I want the density of TaNiSi2 (I4/mmm) to come to 9.348 g/cm³, within 0.020 g/cm³, and I search for the pressure that achieves this with MACE-MPA-0 calculations in MACE 0.3.16. Keep in mind that the calculations cover just 0, 2.5, 5 and 7.5 GPa. Values in between were not computed.

At 0 GPa, the first result is 9.112 g/cm³. The value so far is too low. Since pressure raises the density, I know which side to search on, and I try 5 GPa next. It gives 9.337 g/cm³. That is close enough to 9.348 g/cm³, and the search ends.